We look for the share of Ge replaced by Si that brings the mean nearest-neighbour distance of GeS2 (P4_2/nmc) to 2.182 Å, to within 0.002 Å, with rVV10 calculations run in the unnamed plane-wave code. Calculations are limited to the settings 0, 25, 50, 75 and 100 %.

At 25 %, the first result is 2.233 Å. Since one run cannot tell which way lowers the value, the next run is at 0 %, giving 2.279 Å. The linear estimate from the last two runs is about 53 %, so the next run is at 50 %, the closest available setting: 2.188 Å. The change helped but was not enough. At 75 %, further along, the result is 2.182 Å. The result is close enough to 2.182 Å, and the search ends here.

Table of the runs described above, in the order made:

```
share replaced (%),mean nearest-neighbour distance (Å)
25,2.233
0,2.279
50,2.188
75,2.182
```